# Tuning Re (hcp) to a chosen Drude plasma energy by varying the pressure

Using VASP with optB88-vdW, we search for the pressure at which Re (hcp) has a Drude plasma energy of 7.76 eV, to within 0.01 eV. Runs can be done at 0, 2.5, 5 and 7.5 GPa, but not at any setting in between or beyond.

The search begins at 0 GPa, with a result of 7.61 eV. The first run used the setting at one end of the range, and its value came out too low. That leaves only settings on one side, so the next run uses 2.5 GPa. It gives 7.66 eV. From a straight line through the two latest results, the target should be reached at about 7.5 GPa. Running at 7.5 GPa, the nearest option, gives 7.76 eV. That falls close enough to 7.76 eV, and the search is done.

Here is the full list of runs, kept in the order in which we made them.

```
pressure (GPa)  Drude plasma energy (eV)
0                                   7.61
2.5                                 7.66
7.5                                 7.76
```